Among 9 crystals that contain boron, we seek one with a formation energy of 0.4585 eV/atom within 0.0300 eV/atom. The calculations use LDA as implemented in CP2K, one candidate at a time. The table gives the volume per atom of the candidates, taken from earlier calculations.

| candidate | volume per atom (Å³) |
|---|---|
| Al2InBAs4 (P3m1) | 21.30 |
| BAs (P-6m2) | 17.58 |
| AlB3Sb2N2 (P3m1) | 14.17 |
| B4PN3 (P-43m) | 7.12 |
| AlB2 (P6/mmm) | 8.21 |
| ScBN2 (P-3m1) | 9.40 |
| AlGa2B3N6 (P3m1) | 9.73 |
| ScIn2BN4 (Cm) | 12.23 |
| B8SbN7 (Fmm2) | 10.21 |

In earlier results for crystals that contain boron, a larger volume per atom usually accompanies a higher formation energy. Candidates are chosen with this in mind. ScIn2BN4 is calculated first. The result is −0.6170 eV/atom. The result undershoots. A larger volume per atom should help, so we take BAs (17.58 Å³). It returns 0.4398 eV/atom. With this result inside the tolerance, the search identifies this crystal and stops.